On the choice of strain along [001] under uniaxial stress that gives Sc4AlInN6 (C2/m) a desired uniaxial stress

Calculations with PET-OMat-S in UPET are used to determine the strain along [001] under uniaxial stress at which Sc4AlInN6 (C2/m) attains a uniaxial stress of 4.703 GPa, to within 0.600 GPa. The calculations, however, can be carried out only at the settings -2, -1, +1 and +2 %, and the answer must therefore be sought among these values.

The first run, at +2 %, gives 6.253 GPa. It is known that more stretching needs more tensile stress. With the current value too high, this fixes the side on which the search must continue, and the run with +1 % returned 3.212 GPa. The search ends without a setting that meets the tolerance. The neighbouring settings +1 % and +2 % give results on either side of 4.703 GPa, but neither lies close enough to it. The nearer of the two is +1 %, with 3.212 GPa, and a straight line between the two results reaches 4.703 GPa at about +1.5 %.